# Number of layers needed to reach a target band gap in GaInSe2 (P6_3mc)

For GaInSe2 (P6_3mc), the question is which number of layers gives a band gap of 1.108 eV, within 0.050 eV. Calculations with PBE+D3(BJ), run in GPAW 26.7.0, are used to answer it. Keep in mind that runs exist only for 1, 2, 3 and 4 layers, so the answer must be one of these settings.

We begin at 3 layers, where the calculation gives 0.829 eV.

The value is below the target. One run alone does not show the direction, so we try 2 layers next and obtain 1.095 eV. Since this lies within the tolerance, the search is finished.